Calculations with LDA in VASP were made to find at which biaxial strain in its plane the ionisation energy of Bi2Te2Se (single layer) would come to 5.654 eV, with a tolerance of 0.010 eV. Only the settings -0.75, 0, +0.75 and +1.5 % were open to calculation.

A first run was made at 0 %. It gave 5.558 eV. The value was too low. Since one run alone did not indicate the direction, a second one followed at −0.75 %, giving 5.469 eV. The last two runs, joined by a straight line, pointed to about +0.81 %. The next run was therefore made at +0.75 %, the nearest setting available, and gave 5.648 eV. With this value inside the tolerance, the search was complete after three runs.